Target: minimum direct gap of InOF (Fddd) at 2.95 eV ± 0.02 eV. Variable: shear strain between [100] and [010]. Method HSE06@PBE, program GPAW. Crystal structures were relaxed with PBEsol before these calculations. Runs are available only at 0, +2.25, +4.5 and +6.75 %.

Initial setting +2.25 %, result 3.04 eV. Above target, direction unknown from one point. Second run at +4.5 % gives 2.98 eV.

Still short of the target. Further on at +6.75 % gives 2.90 eV. Search ends without a match. The target, 2.95 eV, falls between the results for the adjacent settings +4.5 % and +6.75 %, and both miss the tolerance. +4.5 % comes closest with 2.98 eV. A straight line between them crosses the target near +5.3 %.